The target is a minimum direct gap of 2.386 eV ± 0.040 eV. Among 10 crystals that contain gallium, candidates are calculated one by one using TASK (VASP 6.6.1). Geometries were taken from a preceding PBEsol relaxation.

Known values of mean atomic mass for all candidates are as follows.

```
candidate,mean atomic mass (u)
MgGaInTe4 (I-4),102.7
LiGaHg2Te4 (I-4),123.5
GaInHgTe4 (I-4),127.9
GaInCdTe4 (I-4),115.3
AlGaAsP (Pmm2),50.7
Al2GaInN4 (R3m),36.8
GaCuS2 (I-42d),49.3
NaGaS2 (I-42d),39.2
AgGaS2 (I-42d),60.4
GaCuHg2Te4 (I-4),130.6
```

The selection is guided by earlier results for crystals that contain gallium: in these, the minimum direct gap mostly falls as the mean atomic mass rises. For GaInHgTe4, the first candidate, the calculated minimum direct gap is 1.500 eV. The value falls short of the target. MgGaInTe4, whose mean atomic mass is lower at 102.7 u, is calculated next. It gives 2.215 eV. The result is too low. Next is a crystal with a lower mean atomic mass: AgGaS2, with 60.4 u. It gives 2.297 eV. The last value lies below the target. Moving to a lower mean atomic mass, AlGaAsP (50.7 u) is calculated, and 2.363 eV is obtained. As this result lies within tolerance of the target value, this crystal is the one sought.